Which of 13 crystals of space group Cm has a band gap of 4.368 eV, within 0.100 eV? We calculate the band gap for one candidate at a time with r2SCAN in VASP 6.6.1.

The table below gives the formation energy for each candidate, as obtained in earlier calculations.

| candidate | formation energy (eV/atom) |
|---|---|
| Si7Ge9 | 0.0123 |
| CdSiO3 | -2.0215 |
| Al5InAs3P3 | -0.6229 |
| AlIn4AsP4 | -0.4332 |
| Al2In4Sb3N3 | -0.2842 |
| Si4GeSn2C | 0.2869 |
| ZrSi2GeO8 | -2.6332 |
| Al2InBN4 | -0.8329 |
| In3SbAsP | -0.3121 |
| Ta3Nb4VC5N3 | -0.6772 |
| WSiSn | 0.2375 |
| HfW3Si5 | -0.2022 |
| KTlAg6Se4 | -0.3695 |

Among crystals of space group Cm, a higher formation energy has mostly gone together with a smaller band gap in earlier results. This helps us decide which candidate to try.

CdSiO3 goes first, with a band gap of 0.288 eV. That is too low, so next comes a crystal with a lower formation energy: ZrSi2GeO8, whose formation energy is -2.6332 eV/atom. It gives 4.418 eV. This is the crystal we were looking for, and the search ends here.